Which of these 11 crystals that contain gallium has a band gap of 0.818 eV, within 0.100 eV? We calculate the band gap one candidate at a time with LDA (VWN) in FLEUR MaX-R8.1. Before these calculations, the structures had been relaxed with PBEsol. This table gives the known mean atomic mass for every candidate.

```
candidate     structure  mean atomic mass (u)
GaAlP2             P3m1                    40
GaAlN2             P3m1                    31
Ga2AsP             P3m1                    61
Al2GaN3           I-4m2                    28
LuGa2InO6         P-3m1                    53
AlGa3P2N2          P3m1                    41
GaAlAs2            P3m1                    62
Zn3Ga2Ag3         P-6m2                    82
Ga3AsP2            P3m1                    58
YGaN2              P3m1                    47
ZnGaAu     half-Heusler                   111
```

The choice follows a trend seen for crystals that contain gallium. Earlier results show that a higher mean atomic mass mostly comes with a smaller band gap. The first candidate is GaAlP2, and its band gap comes out as 1.358 eV. Too high. We move to a higher mean atomic mass and take YGaN2, with 47 u, which gives 0.929 eV. The linear estimate from the last two results is a mean atomic mass of about 49 u. Of those left, LuGa2InO6 is nearest at 53 u: 1.684 eV. LuGa2InO6 broke the pattern and moved away from the target. Mean atomic mass is only a guide, and we continue the search. Since that is too high, we choose GaAlAs2, with a higher mean atomic mass of 62 u, and obtain 0.581 eV. Drawing a line through the last two points, the target sits near a mean atomic mass of 60 u. Ga2AsP comes closest with 61 u and gives 0.813 eV. That matches the target 0.818 eV within the tolerance, so this is the crystal we wanted.